### Th3Ge2 (P4/mbm): setting the mean nearest-neighbour distance by biaxial strain in the (001) plane

Target: a mean nearest-neighbour distance of 2.91 Å ± 0.01 Å for Th3Ge2 (P4/mbm), by adjusting the biaxial strain in the (001) plane. Calculations: r2SCAN, the unnamed code. The calculations can be run at -2.25, -1.5, -0.75 and 0 % and at no other settings.

The search begins at -0.75 %, with a result of 2.95 Å. Stretching a crystal usually moves its atoms apart. With the value so far too high, the search continues at -1.5 %, which yields 2.93 Å. A straight line through the last two runs reaches the target at about -2.25 %. The nearest available setting is -2.25 %, which gives 2.91 Å. With this result inside the tolerance, the search is complete.